Which of 13 crystals that contain chromium reaches a volume per atom of 9.70 Å³, within 0.40 Å³? PBE calculations in VASP test one candidate at a time. Below, the mean atomic mass of each candidate, known in advance.

\begin{tabular}{lr}
\hline
candidate & mean atomic mass (u) \\
\hline
Hf3CrN4 (Pm-3m) & 80 \\
Cr4Pd2B (Fd-3m) & 62 \\
TbHo2Cr2Ge2 (Pbcm) & 105 \\
CrFeO3 (R32) & 31 \\
Hf2CrGa3 (Pbcm) & 103 \\
TiCrP4 (Pnnm) & 37 \\
HfCrFeGe2 (Pbcm) & 86 \\
SrCrIn4 (Cmcm) & 100 \\
CrNi2Pb3 (I4\_1/amd) & 132 \\
Mn2Cr2C (P4/mmm) & 45 \\
Cr2Al (I4/mmm) & 44 \\
TaCrO4 (Cmmm) & 49 \\
YCr4Al8 (I4/mmm) & 39 \\
\hline
\end{tabular}

The choice is guided by earlier results for crystals that contain chromium: a higher mean atomic mass has mostly come with a larger volume per atom.

The first candidate, Cr4Pd2B, gives 12.73 Å³. The result is too high. Next comes Cr2Al, whose mean atomic mass is lower (44 u). It gives 12.57 Å³. This is too high. The next candidate should have a lower mean atomic mass. CrFeO3, at 31 u, gives 9.92 Å³. With this result the search has found its crystal, after three runs.